Selection among films with (001) faces by electron affinity

From a set of 16 films with (001) faces, a crystal with an electron affinity of 2.53 eV is sought, with a tolerance of 0.10 eV. The electron affinity is computed for one candidate at a time using HSE06@PBE in GPAW. All calculations were performed on structures that had been relaxed beforehand with PBE.

The following table gives the band gap of each candidate, taken from previous calculations.

| candidate | crystal structure | film | band gap (eV) |
|---|---|---|---|
| CsBSe3(001) | P2_1/c | 12.2 Å | 2.5 |
| Na4SnS4(001) | P-42_1c | 3.5 Å | 3.1 |
| ZrO2(001) | P2_1/c | 8.0 Å | 5.8 |
| AgBr(001) | rock salt | 5.8 Å | 2.6 |
| GaBiO3(001) | C2/m | 13.8 Å | 3.2 |
| Si3Ge(001) | C2/m | 13.4 Å, H-capped | 1.6 |
| Si2Ge(001) | C2/m | 13.5 Å, H-capped | 1.4 |
| BaAg2SnS4(001) | I222 | 12.5 Å | 1.9 |
| HfO2(001) | rutile | 4.9 Å | 4.1 |
| Bi2Se3(001) | Pnma | 11.4 Å | 1.8 |
| Hf5Se2O8(001) | – | 13 Å, Se at the surface | 3.4 |
| KNa2AuO2(001) | Pnnm | 7.9 Å | 2.5 |
| NaF(001) | rock salt | 9.4 Å | 7.7 |
| PbTe(001) | rock salt | 9.8 Å | 1.2 |
| BaO2(001) | I4/mmm | 10.4 Å | 4.1 |
| MgC2(001) | I4/mmm | 8.4 Å | 4.0 |

In earlier results for films with (001) faces, those with a larger band gap have mostly shown a smaller electron affinity. The search makes use of this relation when selecting candidates.

1. Starting with Si3Ge(001), the result obtained is 3.44 eV.
2. The value lies above the target. The search therefore moves to GaBiO3(001), whose band gap of 3.2 eV is larger, and obtains 2.91 eV.
3. As the result is too high, a candidate with a larger band gap is taken next. For MgC2(001) (4.0 eV), the calculation gives 3.72 eV.
4. Contrary to expectation, the result for MgC2(001) is further from the target. The band gap alone does not account for the behaviour, and the search continues. As the result is too high, a candidate with a larger band gap is taken next. For ZrO2(001) (5.8 eV), the calculation gives 2.52 eV.

This is the crystal that was sought, and the search concludes here.